The biaxial strain in the plane normal to [001] at which SrTiO3 (cubic perovskite) reaches the wanted minimum direct gap

The minimum direct gap of SrTiO3 (cubic perovskite) should come to 2.58 eV, within 0.01 eV. I searched for the biaxial strain in the plane normal to [001] that does this, using r2SCAN in the unnamed code. Keep in mind that the settings are limited to -2.43, -0.85, 0, +0.75 and +2.56 %.

At +2.56 %, the result was 2.51 eV. The first run used a setting at one end of the range, and its value was too low. So only settings on one side are left. Next I tried +0.75 %. It gives 2.59 eV. This lies within the tolerance of the target. The search took two runs.